Candidates for a given Young's modulus among crystals that contain nitrogen

It is to be found which of 13 crystals that contain nitrogen reaches a Young's modulus of 289.71 GPa to within 10.00 GPa. For this, MACE-MPA-0 calculations in MACE 0.3.16 are run on one candidate at a time. Below, the candidates are listed together with their volume per atom, known from earlier calculations.

| candidate | structure | volume per atom (Å³) |
|---|---|---|
| TaNb5N6 | C2/m | 10.909 |
| GaInB2N4 | P2/m | 11.686 |
| Zn3WN4 | P2_1 | 12.947 |
| Sc2InN3 | P-3m1 | 12.003 |
| ZrHf5C2N4 | P-3m1 | 12.087 |
| Ta3Nb3C4N2 | Pm | 12.023 |
| Ta4Ru2N3 | C2/m | 12.698 |
| ZrCrN2 | P4/mmm | 10.734 |
| Zn2Ni3Pd3N2 | P4mm | 12.428 |
| AlGaIn3As3N2 | Cm | 20.613 |
| Ta5NbN6 | P-62m | 11.167 |
| TiNb3N4 | Pm-3m | 10.664 |
| HfV4CN4 | R3m | 9.410 |

Among crystals that contain nitrogen, a larger volume per atom has mostly been found together with a lower Young's modulus in earlier results. The choice of the next candidate is guided by this.

A first calculation was made for Zn3WN4, giving 101.42 GPa.

To bring the result up, a candidate with a smaller volume per atom is needed. The next calculation is for HfV4CN4, with a volume per atom of 9.410 Å³, and gives 285.30 GPa.

Since this crystal meets the target, it is taken as the result of the search, which required two runs.